For SnSeS (single layer), the share of Sn replaced by Hf is varied until the lattice parameter a is within 0.005 Å of 3.665 Å. All runs use PBEsol in SIESTA. The data set contains runs at 0, 33.3, 66.7 and 100 % and at no other settings.

Starting value: 3.722 Å at 33.3 %. Above target, direction unknown. Next run at 66.7 %: 3.692 Å. From the last two points, a straight line predicts the target at about 97 %. Running at 100 %, the nearest available value, gives 3.662 Å. This is within the tolerance, and the search ends.